For NbSO (Cmmm), the pressure is sought at which the lattice parameter b equals 8.4674 Å within 0.0090 Å. The search uses PET-OMAD-S as implemented in UPET 0.3.1. Runs may be carried out at 0, 3, 6 and 9 GPa, and at no other settings.

Starting at 0 GPa yields 8.5467 Å. The value so far is too high. Since pressure usually shortens the lattice parameters, the next setting lies on the side this indicates, and 6 GPa gives 8.4513 Å.

Since the target falls between the values at 0 GPa and 6 GPa, a run at 3 GPa, which sits between them, comes next. This gives 8.4965 Å. The search ends without a match. Settings 3 GPa and 6 GPa are neighbours, and their results bracket the target of 8.4674 Å, yet both fall outside the tolerance. Of the two, 6 GPa comes closest, with 8.4513 Å, and linear interpolation puts the target at roughly 4.9 GPa.